Biaxial strain in the (001) plane as a control parameter for the c-axis Drude plasma energy of TiAl (P4/mmm)

The question addressed here is the biaxial strain in the (001) plane needed for the c-axis Drude plasma energy of TiAl (P4/mmm) to reach 4.380 eV within 0.020 eV. It is answered by PBEsol calculations run in VASP. Calculations are available only at -1.5, 0, +1.5 and +3 %.

At 0 %, the starting point, the value is 4.564 eV. Since the result is too high and its dependence on the setting is not yet known, a second run follows at +1.5 %. It yields 4.471 eV. A linear estimate from the last two runs places the target near +3.0 %. The closest setting that can be used is +3 %, and it yields 4.393 eV. With this result inside the tolerance, the search is complete.